### Finding a crystal with a given surface energy among films with (11-20) faces

Among 14 films with (11-20) faces, one with a surface energy of 0.20 J/m², within 0.05 J/m², was to be found. Candidates were calculated one at a time with SevenNet-0 in SevenNet 0.13.0.

For each candidate the mean nearest-neighbour distance was known beforehand from earlier calculations, as shown in the following table.

```
candidate,crystal structure,film,mean nearest-neighbour distance (Å)
GaInSb2(11-20),P3m1,6.7 Å,2.72
NiAs2O6(11-20),P-31m,4.9 Å,1.80
ZrHfNbN3(11-20),P3m1,7.9 Å,2.15
Ti2O(11-20),CdI2 type,4.4 Å,2.02
LiAlS2(11-20),R3m,9.4 Å,2.24
MgSiO3(11-20),R-3,9.4 Å,1.79
AlGaSbAs(11-20),R3m,6.3 Å,2.50
Al2InBSb4(11-20),R3m,6.3 Å,2.48
MgCdSe2(11-20),R-3m,7.9 Å,2.62
TiS(11-20),WC type,8.2 Å,2.43
GaBAs2(11-20),R3m,5.5 Å,2.15
MgCd2Te3(11-20),P3m1,4.6 Å,2.77
B2SbP(11-20),P3m1,8.7 Å,2.01
MgZnO2(11-20),R3m,6.5 Å,1.93
```

Among films with (11-20) faces, earlier results indicate that the surface energy is mostly lower where the mean nearest-neighbour distance is larger. This served as a guide in the search.

The first candidate taken was MgCdSe2(11-20), and its surface energy came out as 0.43 J/m². The result exceeded the target, and MgCd2Te3(11-20), whose mean nearest-neighbour distance was 2.77 Å, was chosen for its larger mean nearest-neighbour distance. It gave 0.17 J/m². This lies within the tolerance, and the search was stopped after two runs, with this crystal as the result.